At which biaxial strain in the (0001) plane does the volume per atom of WSeS (P-6m2) reach 18.905 Å³, within 0.050 Å³? This is determined here through PBE+D3(BJ) calculations in VASP. The runs were restricted to -1, 0, +1 and +2 %, and no other settings can be evaluated.

At 0 %, the initial calculation yields 18.590 Å³. At this stage the result is too low. It is known that stretching a crystal usually gives it more volume. The search therefore moves to +2 %, where the value is 19.221 Å³. From the last two runs, a linear estimate puts the target at approximately +1.0 %. The nearest setting that can be used is +1 %, which gives 18.910 Å³. This lies within the tolerance, and the search ends here.

The table below lists all runs described above, in the order in which they were carried out.

```
strain (%)	volume per atom (Å³)
0	18.590
2	19.221
1	18.910
```